One of 14 crystals of space group Ima2 is to be found whose density is 6.33 g/cm³, to within 0.20 g/cm³. r2SCAN calculations in the unnamed code treat one candidate at a time. For all candidates, the mean atomic mass is already available:

| candidate | mean atomic mass (u) |
|---|---|
| HfTaSi | 129 |
| ZnGeN2 | 42 |
| ZrTaSi | 100 |
| Ca2In2O5 | 43 |
| PbSeS | 106 |
| Ba2In2O5 | 65 |
| YInTeSe | 103 |
| Sr2In2O5 | 54 |
| TiCoMo | 68 |
| Al2AsP | 40 |
| InTlTeSe | 131 |
| ZnCd3SeS3 | 72 |
| GaInTeSe | 98 |
| TiPbN2 | 71 |

Guide: among crystals of space group Ima2, earlier results link a higher mean atomic mass with a higher density in most cases.

The search starts with Sr2In2O5, which gives 5.74 g/cm³. To raise the result, the next crystal has a higher mean atomic mass: Ba2In2O5, 65 u, giving 6.33 g/cm³. With this result the target 6.33 g/cm³ is met, and this crystal is the answer.